The aim is to find the biaxial strain in the (0001) plane at which the mean nearest-neighbour distance of SnC (P6_3mc) equals 2.192 Å to within 0.001 Å. I use PBEsol calculations carried out with VASP 6.6.1. For this question I was limited to 0, +1.2, +2.4 and +3.6 %.

I begin at 0 %, where I find 2.177 Å.

At this point my result was too low. It is known that stretching a crystal usually moves its atoms apart, so the next setting I chose was +1.2 %, and it yielded 2.186 Å.

A linear estimate from the last two points gives about +2.0 %. I therefore run at +2.4 %, the nearest available setting, and get 2.189 Å.

Drawing a straight line through the two most recent results, I place the target at about +3.6 %. The calculation at +3.6 %, the closest setting available, yields 2.192 Å.

I reach the target at +3.6 % with 2.192 Å, after four runs in total.